The task is to find, among 12 crystals that contain gallium, one with a minimum direct gap of 3.76 eV ± 0.10 eV. Candidates are calculated one by one with PBEsol in VASP 6.6.1. The volume per atom of each candidate is known from earlier calculations. The table lists it.

```
candidate          volume per atom (Å³)
GaBPN (P3m1)                       11.7
Al3Ga3InN7 (Cm)                    11.5
Y4Sc2GaInN8 (Cm)                   12.8
GaAl3N4 (Cc)                       10.7
GaIn3Cd2O8 (R-3m)                  13.3
GaCuO2 (P6_3/mmc)                  10.9
LiHf2GaO6 (Pmm2)                   13.2
Al2Ga3InAs6 (Cm)                   23.6
LuGaO3 (R3c)                       11.1
Al3GaP4 (P-43m)                    20.4
YSc4GaN6 (P2/m)                    11.5
Al5GaN6 (P31m)                     10.6
```

Among crystals that contain gallium, those with a larger volume per atom mostly have a smaller minimum direct gap. Earlier results show this. The search uses it.

GaAl3N4 goes first and gives 3.18 eV. This is below the target. A candidate with a smaller volume per atom is needed, and Al5GaN6 (10.6 Å³) is chosen. It gives 3.72 eV. This is the crystal sought. The search took two runs.